A prescribed density for NbN (WC type) and the pressure required to reach it

The pressure at which the density of NbN (WC type) attains 8.401 g/cm³, to within 0.005 g/cm³, is to be determined. For this purpose, calculations are carried out with PBEsol using the unnamed code. The settings open to calculation are restricted to 0, 1.5, 3 and 4.5 GPa.

The first run, at 4.5 GPa, gives 8.440 g/cm³.

Because the current result is too high and pressure raises the density, the search proceeds to 3 GPa. The value found there is 8.404 g/cm³. With this result the target of 8.401 g/cm³ is reached within the tolerance, and the search is ended.